The task is to find the biaxial strain in the (100) plane at which ZrPtSe2S2 (C2/m) has a volume per atom of 19.97 Å³, within 0.02 Å³. The runs use LDA in SIESTA 5.4.2. At settings other than -1, -0.5, 0, +0.5 and +1 %, no runs are possible.

At 0 %, the first run gives 20.07 Å³. The value so far is too high. Since stretching a crystal usually gives it more volume, the next setting is -0.5 %, which gives 19.97 Å³. That result is close enough to the target of 19.97 Å³, and the search stops after two runs.